At which pressure does the Poisson's ratio of ScAs (rock salt) reach 0.2764, within 0.0020? To answer this I ran calculations with PBEsol in VASP 6.6.1. As it stands, we can compute results at 0, 5, 10 and 15 GPa and at no other settings.

A first run at 0 GPa gave a value of 0.2421. 5 GPa was tried next, because the first run, made at the end of the range of settings, gave a value that was too low and left candidates on one side only. It gave 0.2613. Drawing a straight line through the last two results, one arrives at about 8.9 GPa. The closest setting available is 10 GPa, and it gave 0.2768. As this is within the tolerance, no further runs were needed. The search took three runs in total.